## Search among films with (110) faces for a given electron affinity

9 films with (110) faces. Looking for an electron affinity of 1.860 eV (within 0.080 eV). One calculation per candidate, PBE in VASP 6.6.1.

Band gap of the candidates, from earlier calculations:

<table>
<tr><th>candidate</th><th>crystal structure</th><th>film</th><th>band gap (eV)</th></tr>
<tr><td>Si(110)</td><td>diamond</td><td>3.9 Å, H-capped</td><td>2.15</td></tr>
<tr><td>Cs2ScInF6(110)</td><td>Fm-3m</td><td>13.4 Å</td><td>3.68</td></tr>
<tr><td>Rb2KScH6(110)</td><td>Fm-3m</td><td>13.0 Å</td><td>2.72</td></tr>
<tr><td>In3SbP2(110)</td><td>–</td><td>13 Å, Sb at the surface</td><td>0.38</td></tr>
<tr><td>Mg2Pb(110)</td><td>antifluorite</td><td>4.9 Å</td><td>0.26</td></tr>
<tr><td>V2Mn2O7(110)</td><td>C2/m</td><td>5.1 Å</td><td>1.13</td></tr>
<tr><td>CdTe(110)</td><td>zinc blende</td><td>7.0 Å</td><td>1.48</td></tr>
<tr><td>ZnBeSe2(110)</td><td>I-42d</td><td>7.8 Å</td><td>2.66</td></tr>
<tr><td>LiZnN(110)</td><td>half-Heusler</td><td>7.0 Å</td><td>0.49</td></tr>
</table>

For films with (110) faces, a larger band gap mostly goes with a smaller electron affinity. That is from earlier results. We use it to pick the next candidate. Run 1 is Si(110). Its electron affinity comes out at 3.003 eV. Too high. Next comes Cs2ScInF6(110), whose band gap is larger at 3.68 eV. Its result is 1.833 eV. The crystal we looked for is found. The search ends.